The question is at which biaxial strain in the (001) plane the volume per atom of RhIr (P4/mmm) reaches 13.761 Å³, within 0.020 Å³. Calculations with vdW-DF-cx in SIESTA answer it. The available runs are limited to -2.25, -1.5, -0.75 and 0 %.

The search starts at 0 %. This gives 13.868 Å³. The next run uses −1.5 % and gives 13.626 Å³. This choice follows from the last result, which was too high, and from the fact that stretching a crystal usually gives it more volume. A straight line through the last two points crosses the target at about −0.66 %. The run at −0.75 %, the nearest setting, gives 13.748 Å³. That is within the tolerance, so no further run is needed.